We look for the biaxial strain in the (001) plane that brings the density of NbMnAlCo (F-43m) to 7.503 g/cm³, to within 0.009 g/cm³, with PW91 calculations run in VASP. Calculations are limited to the settings -1.5, -1, -0.5 and 0 %.

Starting point: −1 %, giving 7.486 g/cm³. The value so far is too low. Since stretching a crystal usually lowers its density, the next setting is −1.5 %, which gives 7.530 g/cm³. The search ends without a match. −1.5 % and −1 % are adjacent settings whose results bracket 7.503 g/cm³, but neither is within the tolerance. Closest: −1 %, giving 7.486 g/cm³. A straight line between the two reaches the target near −1.19 %.